We look for the biaxial strain in the (0001) plane that brings the in-plane stress of Ta2N (P-31m) to -4.31 GPa (tolerance 0.80 GPa), calculating with HSE06 in the unnamed code. The available settings are -1.5, -0.75, +0.75 and +1.5 %, and no others.

At -1.5 %, the result is -7.89 GPa.

So far the result is too low. We know that more stretching needs more tensile stress. That points to -0.75 %, which gives -4.10 GPa. Close enough to the target of -4.31 GPa. The search ends after two runs.